Using PET-OMat-S in UPET 0.3.1, I looked for the pressure at which the lattice parameter c of Cs2O (R-3m) equals 18.37 Å to within 0.10 Å. The settings available to me were limited to 0, 2, 4 and 6 GPa.

My first run, at 0 GPa, gives 20.76 Å.

So far the value was too high. It is well established that pressure usually shortens the lattice parameters, so the next setting to try was 4 GPa, and it gave 18.82 Å.

Still not there, although the trend is right. A step further, to 6 GPa, gives 18.30 Å.

This is within the tolerance, so the search is over.

Interpolated between the runs, the point of exactly 18.37 Å comes at about 5.73 GPa.